Goal: find the pressure that brings the lattice parameter c of NiSi (Pmmn) to 4.654 Å, give or take 0.003 Å. Method: PBEsol, code: SIESTA. Runs are possible only at 0, 4, 8 and 12 GPa.

Starting point: 0 GPa, which gives 4.691 Å. The current result is too high. It helps to recall that pressure usually shortens the lattice parameters. Following that, we moved to 4 GPa, with a result of 4.668 Å. From the last two runs, a straight line predicts the target at roughly 6.4 GPa. The nearest setting on offer is 8 GPa. It yields 4.652 Å. 4.652 Å at 8 GPa meets the target of 4.654 Å, so we stop here after three runs.